## Finding a crystal with a given shear modulus among crystals that contain zinc

PET-OMat-S calculations in UPET 0.3.1, done one candidate at a time, are used to find which of 11 crystals that contain zinc has a shear modulus within 3.0 GPa of 77.8 GPa.

From earlier calculations we already know the volume per atom of every candidate, as the following table shows.

```
candidate,structure,volume per atom (Å³)
Zr2V3Zn,R-3m,16.656
ZnSiO3,R3c,8.692
Zn2GeSnN4,Pc,12.834
Zn4BeSe5,I-4m2,22.299
MgZnCd2Te2S2,P1,28.462
Mg3ZnCd2Te6,P31m,34.246
Y2ZnPdSn4,P4/mmm,23.027
Zn2CdSe2S,I-4m2,24.332
ZnCr4CoO8,F-43m,10.906
ZnIn4NiO8,F-43m,13.242
YZnIn,Imma,22.423
```

Among crystals that contain zinc, a larger volume per atom has mostly gone with a lower shear modulus in earlier results. This guides which candidate to try next. We start with ZnCr4CoO8, which gives 81.2 GPa. This is too high, so we move to a crystal with a larger volume per atom: Zn2GeSnN4, with 12.834 Å³. It gives 76.8 GPa. With this result inside the tolerance, the search stops here, after two runs.